The question is which of 15 crystals of three elements has a transverse speed of sound of 1.28 km/s, within 0.09 km/s. I calculated the transverse speed of sound for one candidate at a time, with PET-OMat-S in UPET 0.3.1.

Earlier calculations give the mean nearest-neighbour distance of each candidate. Here they are:

| candidate | mean nearest-neighbour distance (Å) |
|---|---|
| Zr2VC (P6_3/mmc) | 2.457 |
| LaY3Al8 (I-42d) | 2.946 |
| Al3AsP2 (Imm2) | 2.398 |
| WMo2N3 (P6_3/mmc) | 2.178 |
| Si5GePb2 (Cmm2) | 2.486 |
| Zr2RuC (P6_3/mmc) | 2.437 |
| Fe2NiPd5 (I4/mmm) | 2.703 |
| Fe3Ni2Pd (C2/m) | 2.489 |
| Al6AsP5 (P3m1) | 2.395 |
| PdPtTe2 (P-3m1) | 2.820 |
| W3Mo5N8 (Pmm2) | 2.168 |
| Sr2PdPt3 (R-3m) | 2.945 |
| TaNbN (P4/nmm) | 2.210 |
| Al4GaSb5 (R3m) | 2.695 |
| Mg3PCl3 (Pm-3m) | 2.620 |

Earlier results tell us something about crystals of three elements. When the mean nearest-neighbour distance is larger, the transverse speed of sound is mostly lower. I relied on that.

I started with Fe3Ni2Pd, which gives 2.62 km/s. The result is above the target. I moved to a crystal with a larger mean nearest-neighbour distance, PdPtTe2 with 2.820 Å. It comes out at 1.33 km/s. That matches the target of 1.28 km/s. The search ends with this crystal, after two runs.